Using r2SCAN in VASP 6.6.1, we searched for the pressure at which KScPb2O6 (Amm2) has a lattice parameter c of 5.933 Å, within 0.010 Å. Only 0, 4, 8 and 12 GPa are available as settings for the runs.

A first calculation at 0 GPa yields 6.151 Å. The current result is too high. Because pressure usually shortens the lattice parameters, the search moved to 4 GPa, which gave 6.029 Å. A straight line through the last two runs points to about 7.1 GPa. The run at 8 GPa, the nearest setting, gives 5.936 Å. The target was 5.933 Å, and this result is within the tolerance. The search ended after three runs.